**Tuning the mean nearest-neighbour distance of YNiBi (half-Heusler) by biaxial strain in the (001) plane**

Sought: the biaxial strain in the (001) plane that gives YNiBi (half-Heusler) a mean nearest-neighbour distance of 2.784 Å ± 0.003 Å. Method: PET-OMat-S+D3(BJ). Program: UPET 0.3.1. Calculations are available only at -2, -1, 0, +1 and +2 %.

The search begins at 0 % with a result of 2.772 Å. The result is too low. The next setting, +2 %, was taken on the side indicated by the fact that stretching a crystal usually moves its atoms apart. It gave 2.801 Å. A straight line through the last two results puts the target near +0.8 %. At +1 %, the nearest setting available, the value is 2.786 Å. This satisfies the tolerance for the target value 2.784 Å, and the search ends after three runs.